## Screening crystals that contain sodium for a target minimum direct gap

Which of 10 crystals that contain sodium has a minimum direct gap of 2.09 eV, within 0.10 eV? To answer this, the minimum direct gap of one candidate after another is calculated with PBE in GPAW. The table below gives the formation energy of each candidate, taken from earlier calculations.

| candidate | structure | formation energy (eV/atom) |
|---|---|---|
| NaLaZr2O6 | Pmm2 | -3.1684 |
| NaLaSeO | R3m | -2.1107 |
| Na3Li3P2 | P3m1 | -0.4569 |
| NaNbS2 | P6_3/mmc | -1.2581 |
| NaNbO3 | R3m | -2.5178 |
| NaSn2BiO6 | C2/m | -1.4142 |
| Rb2Na2Se3S3 | Cm | -0.6881 |
| NaTi2BiO6 | P4mm | -2.4067 |
| Na2P2Te3S3 | Cm | -0.3460 |
| Cs2Na2PBr | P4mm | -0.7778 |

In earlier results for crystals that contain sodium, candidates with a higher formation energy have mostly had a smaller minimum direct gap. This is used here to narrow the choice. We begin with NaTi2BiO6, for which the calculation gives 2.48 eV. As the result exceeds the target, we turn to a crystal with a higher formation energy, namely NaLaSeO (-2.1107 eV/atom), which yields 2.08 eV. After two runs, the target is reached: NaLaSeO gives 2.08 eV, close enough to 2.09 eV.